### Setting strain along [100] under uniaxial stress to reach a chosen density in Ga2Te5 (I4/m)

This brief records a search for the strain along [100] under uniaxial stress that brings the density of Ga2Te5 (I4/m) to 5.602 g/cm³, to within 0.007 g/cm³, using MACE-MPA-0 as implemented in MACE 0.3.16. Results can be obtained at 0, +0.75, +1.5 and +2.25 %. Intermediate or additional settings are not available.

The run at +0.75 % returns 5.584 g/cm³.

At this stage the result is too low. It is known that stretching a crystal usually lowers its density. The search therefore moves to 0 %, where the value is 5.618 g/cm³.

Although the target of 5.602 g/cm³ lies between the results for the neighbouring settings 0 % and +0.75 %, neither is within the tolerance. The closest result belongs to 0 %, namely 5.618 g/cm³. By linear interpolation, the target would be reached at approximately +0.35 %.